The task is to find, among 9 crystals that contain selenium, one whose longitudinal speed of sound equals 4.56 km/s within 0.02 km/s. Each candidate is calculated in turn with SIESTA at the PW91 level. Known values of the mean atomic mass are given for all candidates in the following table.

| candidate | structure | mean atomic mass (u) |
|---|---|---|
| Hg2SeS | R3m | 128.05 |
| Cd3TeSeS | P3m1 | 95.98 |
| Mg3TeSeS | P3m1 | 51.92 |
| Cd2SeS | R3m | 83.96 |
| Cd2SeS | P3m1 | 83.96 |
| SnSe | rock salt | 98.84 |
| CdSe | rock salt | 95.69 |
| CdSe | wurtzite | 95.69 |
| CdSe | zinc blende | 95.69 |

The choice is guided by earlier results for crystals that contain selenium, in which the longitudinal speed of sound is mostly lower where the mean atomic mass is higher. For SnSe, the first candidate, a longitudinal speed of sound of 3.91 km/s is calculated. As the value lies below the target, Mg3TeSeS is selected, having a lower mean atomic mass of 51.92 u. It gives 4.57 km/s. The target, 4.56 km/s, is met by this crystal, which is therefore the one sought.